Using UPET with PET-MAD-S 1.6, I determine at which share of Si replaced by C the density of Si (P4_32_12) is 2.55 g/cm³, to within 0.05 g/cm³. I can run the calculations only at the following settings: 0, 33.3, 58.3, 75 and 100 %.

Run 1 is at 33.3 %. It gives 3.07 g/cm³. The result exceeds the target. To see which way to move, I make a second run at 0 %, which gives 2.54 g/cm³. With this the target is met, and I close the search after two runs.